We wish to identify which of 12 crystals of four elements comes within 6 GPa of a bulk modulus of 24 GPa. Each candidate is calculated separately in UPET with PET-OMAD-S.

The following table gives the volume per atom for every candidate. These values were obtained in earlier calculations.

| candidate | structure | volume per atom (Å³) |
|---|---|---|
| Li2Mg3As2Se | P4/mmm | 18.5 |
| Al3Ga3InN7 | Cm | 11.5 |
| Mg5TeSe2S2 | Cm | 20.2 |
| Zn5TeSeS3 | C222_1 | 21.4 |
| Ba2InPO6 | P4/mmm | 13.1 |
| CaZnAsF | P4/nmm | 16.9 |
| Li2ZnCdAs2 | P-4m2 | 18.5 |
| La2Al4Cu3Ag3 | Amm2 | 18.0 |
| CsPbBrCl2 | P4/mmm | 37.1 |
| AlB4Sb2As3 | Imm2 | 16.9 |
| Ca6Bi3Br2Cl | P31m | 35.3 |
| Ta2NbSi3C6 | P3m1 | 12.2 |

Within crystals of four elements, earlier results show that the bulk modulus is mostly lower when the volume per atom is larger. This observation guides the choice that follows.

Our starting candidate is Li2Mg3As2Se, whose bulk modulus is found to be 52 GPa. The result lies above the target. We therefore turn to Zn5TeSeS3, which has a larger volume per atom of 21.4 Å³, and obtain 67 GPa. This is a step in the wrong direction, although the rule of thumb suggested otherwise. The volume per atom is clearly not all that counts, as the case of Zn5TeSeS3 shows. We are above the target, so we look for a larger volume per atom. The choice falls on Ca6Bi3Br2Cl, with 35.3 Å³, which gives 26 GPa. With this result we have found the crystal we were looking for, and no further candidates need to be examined.